I looked for the thickness of a film with (010) faces that brings the surface energy of TiTaAl6 (C2/m) to 1.898 J/m², within 0.001 J/m², using MACE-MPA-0 in MACE 0.3.16. Runs are limited to 3.8, 5.7, 7.6 and 9.5 Å, and no other settings are available.

I started at 7.6 Å and got 1.901 J/m². The value is above the target, but a single run doesn't show the direction. A second run at 9.5 Å gives 1.916 J/m². The value moved away from the target, so 3.8 Å, on the other side, is next. The result is 1.828 J/m². The target lies between the results at 3.8 Å and 7.6 Å, so the next run is at 5.7 Å, in between. It gives 1.898 J/m². This one is inside the tolerance, which ends the search.